Finding the strain along [001] under uniaxial stress that gives SiGe3 (P-4m2) a target volume per atom

We determine, through calculations with r2SCAN in GPAW 26.7.0, the strain along [001] under uniaxial stress at which the volume per atom of SiGe3 (P-4m2) equals 22.34 Å³ within 0.03 Å³. Because the runs could be performed only at 0, +1.5, +3 and +4.5 %, the search for the wanted value is restricted to these settings.

We begin at 0 %, which yields 22.16 Å³. The value so far was too low. Because stretching a crystal usually gives it more volume, the next run used +1.5 %, which gave 22.32 Å³. The result falls within the tolerance, which ends the search after two runs.